We determine the thickness of a film with (010) faces for which the surface energy of Ca2ZrSnS6 (P2_1/c) equals 0.593 J/m² within 0.003 J/m², and we do so by running PBEsol calculations in VASP. Only the settings 3.5, 7, 10.5 and 14 Å are open to us for calculations.

At 3.5 Å, our first run yields 0.752 J/m². I start at one end of the range, and the result is too high. This leaves settings on one side only. With 10.5 Å, the value becomes 0.586 J/m². The runs at 3.5 Å and 10.5 Å fall on opposite sides of the target. We try 7 Å in between and get 0.593 J/m². This lies within the tolerance of the target, so the search ends after three runs.